The task: find the strain along [111] under uniaxial stress at which W (bcc) has a mean nearest-neighbour distance of 2.6564 Å, to within 0.0030 Å. We compute with EAM in LAMMPS. The set of possible settings consists of -2.25, -1.5, -0.75 and 0 % and nothing in between.

At 0 %, the first calculation yields 2.7193 Å. The current result is too high. We use the fact that stretching a crystal usually moves its atoms apart and choose −0.75 % as the next setting. This run gives 2.6989 Å. The last two runs, joined by a straight line, reach the target near −2.31 %. The run at −2.25 %, the nearest setting, returns 2.6581 Å. This meets the target: at −2.25 %, the value is 2.6581 Å, close enough to 2.6564 Å after three runs.